Adjusting pressure to reach a chosen phonon-limited resistivity at 300 K in AlNi (CsCl type)

At which pressure does the phonon-limited resistivity at 300 K of AlNi (CsCl type) come to 4.50 μΩ cm, within 0.05 μΩ cm? Calculations with PBEsol, run in the unnamed plane-wave code, are used to settle this. Calculations are limited to a fixed set of settings, namely 0, 3, 6, 9 and 12 GPa.

A first calculation at 0 GPa yields 5.55 μΩ cm.

With the starting setting at the edge of what is available and its result above the target, the search can only proceed in one direction. It moves to 3 GPa, where the calculation returns 5.22 μΩ cm.

From the last two points, a linear estimate places the target at roughly 9.5 GPa. The run at 9 GPa, the closest setting on offer, returns 4.71 μΩ cm.

A linear estimate based on the last two runs gives about 11.5 GPa, and the run at the nearest available setting, 12 GPa, results in 4.50 μΩ cm.

The result is within the tolerance, so the workflow accepts it and stops the search.